# Screening of crystals of three elements for a specified minimum direct gap

Which of 13 crystals of three elements has a minimum direct gap of 7.97 eV, within 0.30 eV? Candidates are calculated one by one, using evGW@r2SCAN in VASP 6.6.1. The crystal structures were relaxed beforehand with r2SCAN.

The candidates and their known mean atomic masses are listed below.

\begin{tabular}{lr}
\hline
candidate & mean atomic mass (u) \\
\hline
Ag3AsS4 (I-42m) & 66 \\
ZnPbSe2 (Pmn2\_1) & 108 \\
Si3GeO8 (Pmmm) & 24 \\
ZrSnS4 (P-4m2) & 56 \\
ZnSiO3 (R-3) & 28 \\
Sn2PbTe3 (P-3m1) & 138 \\
WSnO5 (C2) & 55 \\
ZnSnO3 (R-3) & 46 \\
CaWSe4 (I4\_1/a) & 90 \\
Al3As2N (I-4m2) & 41 \\
LaNbO4 (I4\_1/a) & 49 \\
Ga3InP4 (P-43m) & 56 \\
ZnSnP2 (P-4m2) & 62 \\
\hline
\end{tabular}

The selection draws on earlier results for crystals of three elements, in which a higher mean atomic mass has mostly been accompanied by a smaller minimum direct gap.

First candidate: ZnSnP2, giving a minimum direct gap of 1.51 eV. The value falls short of the target. We therefore moved to Si3GeO8, whose mean atomic mass is lower at 24 u, and obtained 7.83 eV. This crystal meets the requirement, and no further candidates need checking.